For 9 crystals of two elements, PET-OMat-S calculations in UPET 0.3.1 determine the mean nearest-neighbour distance one crystal at a time until one matches 2.3060 Å within 0.0200 Å.

Below, we list the mean atomic mass that is already known for each candidate.

<table>
<tr><th>candidate</th><th>structure</th><th>mean atomic mass (u)</th></tr>
<tr><td>TmP</td><td>rock salt</td><td>99.95</td></tr>
<tr><td>NbC</td><td>Cmcm</td><td>52.46</td></tr>
<tr><td>Fe3Ni5</td><td>P2/m</td><td>57.62</td></tr>
<tr><td>Si7Ge3</td><td>I-4m2</td><td>41.45</td></tr>
<tr><td>GeSn7</td><td>P-43m</td><td>112.95</td></tr>
<tr><td>HfSi</td><td>zinc blende</td><td>103.29</td></tr>
<tr><td>NiSe</td><td>zinc blende</td><td>68.83</td></tr>
<tr><td>Li9Si4</td><td>P6_3/mmc</td><td>13.45</td></tr>
<tr><td>CoIr3</td><td>Cu3Au type</td><td>158.90</td></tr>
</table>

For crystals of two elements, earlier results link a higher mean atomic mass to a larger mean nearest-neighbour distance in most cases, and the choice of the next candidate follows this trend.

1. First, we calculate NbC and obtain 2.2002 Å.
2. Since the value is too low, we move to a higher mean atomic mass and calculate NiSe (68.83 u), which yields 2.3044 Å.

This is the crystal the search looks for, so the search stops.